Determination of the biaxial strain in its plane required for a target mean nearest-neighbour distance in Ge2SeS (single layer)

The aim was to identify the biaxial strain in its plane at which Ge2SeS (single layer) has a mean nearest-neighbour distance of 2.4795 Å, within 0.0006 Å. To this end, WC calculations were carried out with SIESTA 5.4.2. No runs are possible at settings other than 0, +1, +2 and +4 %.

A value of 2.4736 Å resulted from the initial run at +2 %. As the result fell short of the target and one run does not indicate the direction, a second calculation was performed at +4 %, yielding 2.4685 Å. From a straight line through the two most recent points, the target is expected at about -0.3 %. The run at 0 %, the nearest available setting, yielded 2.4796 Å. At 0 %, the value of 2.4796 Å agrees with the target of 2.4795 Å, so no further runs were needed beyond these three runs.